Tuning the longitudinal speed of sound of GaP (zinc blende) by share of Ga replaced by Al

We look for the share of Ga replaced by Al that brings the longitudinal speed of sound of GaP (zinc blende) to 7.9 km/s, within 0.1 km/s, calculating each setting with PBEsol in VASP 6.6.1. We can only run the calculations at 0, 25, 50, 75 and 100 %.

The search opens with a run at 25 %, which gives 6.4 km/s. Too low so far. To learn which way to move, we add a run at 50 %, which gives 6.8 km/s. We keep going in the same direction, to 75 %, since the last step did not go far enough. The result is 7.3 km/s. This moved in the right direction, though not far enough. The next run is further on, at 100 %, and gives 7.9 km/s. The value lies within the tolerance of the target, so no further runs are needed.